# Screening crystals that contain lithium by Debye temperature

We have been working through 9 crystals that contain lithium to find one with a Debye temperature of 174.3 K, within 20.0 K, by calculating the Debye temperature of each candidate in turn with PBEsol in the unnamed code. Earlier calculations have already given the mean nearest-neighbour distance for every candidate, and these values are collected in the following table.

| candidate | structure | mean nearest-neighbour distance (Å) |
|---|---|---|
| Li2ZnSiSe2S2 | C2 | 2.26 |
| Ca3LiMgB3N6 | R-3m | 1.72 |
| SrLi2CdSb2 | Pmc2_1 | 2.90 |
| Li2NbVO6 | P4/m | 1.97 |
| NaLiNb2O6 | R3 | 1.96 |
| Cs2LiGaH5F | Cm | 1.97 |
| Li2InBS4 | I-4 | 2.12 |
| KLi2AsO4 | I-42m | 1.91 |
| LiSc2Co | Heusler | 2.75 |

The selection was guided by the trend seen earlier for crystals that contain lithium, in which a larger mean nearest-neighbour distance mostly comes with a lower Debye temperature. We began with Li2ZnSiSe2S2 and obtained a Debye temperature of 289.6 K. The result was too high. We therefore chose a candidate with a larger mean nearest-neighbour distance, LiSc2Co with 2.75 Å, and obtained 349.0 K. The calculation for LiSc2Co did not follow the rule of thumb and led away from the target, so the mean nearest-neighbour distance cannot be the whole story. We pressed on with the remaining candidates. With the value above the target, we moved to SrLi2CdSb2, whose mean nearest-neighbour distance of 2.90 Å is larger, and found 186.1 K. That matches the target of 174.3 K, and the search was complete.